# Searching films that contain gallium for a chosen band gap

The search covers 11 films that contain gallium, looking for one with a band gap of 1.884 eV, within 0.080 eV. Each candidate is calculated separately with PBEsol in the unnamed plane-wave code.

Earlier calculations give the mean nearest-neighbour distance of each candidate, as listed below.

```
candidate        crystal structure    film  mean nearest-neighbour distance (Å)
GaNiPdAs(010)               Pmn2_1  11.3 Å                               2.3959
Ga2PN(11-20)                  P3m1   7.0 Å                               1.9993
GaBiTeO6(11-20)               P312  10.4 Å                               1.9451
Al4GaAs5(010)                   Cm   6.0 Å                               2.4425
GaIn(110)                CsCl type   7.5 Å                               3.0330
TaGaO4(001)                   P2/c  12.4 Å                               1.9045
GaInSb2(010)                    Cm   5.7 Å                               2.9039
Ga3AlAs4(11-20)                R3m  10.0 Å                               2.4362
LiGaAu(110)           half-Heusler  19.1 Å                               2.5632
AlGa4P5(11-20)                 R3m   3.9 Å                               2.2848
GaInSbAs(11-20)                R3m   4.3 Å                               2.5225
```

Among films that contain gallium, a larger mean nearest-neighbour distance has mostly gone with a smaller band gap in earlier results, and the search uses this to pick candidates.

Calculated first, GaInSb2(010) yields a band gap of 0.000 eV.

The result is too low. Aiming higher, we pick a candidate with a smaller mean nearest-neighbour distance, namely AlGa4P5(11-20) with 2.2848 Å, and obtain 1.840 eV.

This crystal meets the target, and the search stops here.